# Tuning the density of Zn3CdTe3S (Pm) by biaxial strain in the (001) plane

The task in this entry is to find the biaxial strain in the (001) plane at which the density of Zn3CdTe3S (Pm) comes to 5.26 g/cm³, with a tolerance of 0.01 g/cm³. I use PBE in VASP. I can only run calculations at the following settings: -1, 0, +1 and +2 %.

At +2 % the result is 5.15 g/cm³.

With the value too low at this point, I use the fact that stretching a crystal usually lowers its density. Accordingly I run 0 % next, which gives 5.26 g/cm³.

This is within the tolerance, so I stop here.